Suppose a net spin moment per atom of 0.39 μB is required, within 0.04 μB. Which of 10 crystals of space group Cmmm provides it? We calculate candidates one at a time, using SIESTA with vdW-DF-C09. All geometries come from an earlier relaxation with PBEsol. Before starting, we collect the density of states near the Fermi level of each candidate from earlier calculations in a table.

```
candidate  DOS within 0.2 eV of the Fermi level (states/eV per atom)
VSnO4                                                          0.315
CoAg3                                                          0.836
Fe7Ni                                                          1.002
MnNi5Pt2                                                       1.423
TaCrO4                                                         0.127
Co2NiPt                                                        1.125
MnCo2Ni5                                                       1.233
CoCu3                                                          0.713
CoRh3                                                          1.768
MnFe2Ni5                                                       0.943
```

Here we rely on earlier results for crystals of space group Cmmm, in which a higher density of states near the Fermi level mostly goes together with a larger net spin moment per atom.

For CoRh3, the first candidate, the result is 0.54 μB. To bring the value down, MnCo2Ni5 is calculated (density of states near the Fermi level 1.233 states/eV per atom, lower): 1.11 μB. Contrary to expectation, MnCo2Ni5 takes us further from the target, a sign that density of states near the Fermi level is not all that counts. We continue searching. To bring the result down, the search picks a crystal with a lower density of states near the Fermi level: CoCu3 (0.713 states/eV per atom). It gives 0.36 μB. This is the crystal we were looking for, so the search ends.